Here the question is which of 16 crystals that contain selenium reaches a minimum direct gap of 1.906 eV within 0.100 eV, answered by calculating one candidate at a time with HSE06+D3(BJ) in VASP 6.6.1. Before these calculations, the structures had been relaxed with PBEsol. The mean atomic mass is already known for every candidate and is listed below.

```
candidate	structure	mean atomic mass (u)
Zn2Cd2SeS3	P3m1	66.34
Zn2TeSe	Pmn2_1	84.33
MgZnSeS	P3m1	50.18
Mg4Te3Se	P3m1	69.87
BeCdTeSe	P3m1	82.00
Hg3SeS2	I-4m2	124.14
AlInCu2Se4	I-4	73.10
ZnCdTeSe	P3m1	96.09
MgCdHg3Se5	Imm2	113.33
AgSbSe2	P3m1	96.89
ZnBeTeSe	P3m1	70.24
MgSe	rock salt	51.64
Mg3SeS2	I-4m2	36.00
GaInSeS	Pmn2_1	73.89
ZnSe	wurtzite	72.18
Zn4Te3Se	P3m1	90.41
```

Since, for crystals that contain selenium, a higher mean atomic mass has mostly been found together with a smaller minimum direct gap, this trend served as a guide for the choice. The first candidate is BeCdTeSe, with a calculated minimum direct gap of 1.226 eV. Since the value falls short, a candidate with a lower mean atomic mass comes next. That is Zn2Cd2SeS3 (66.34 u), which gives 1.863 eV. This crystal is therefore the one sought, and the search ends here.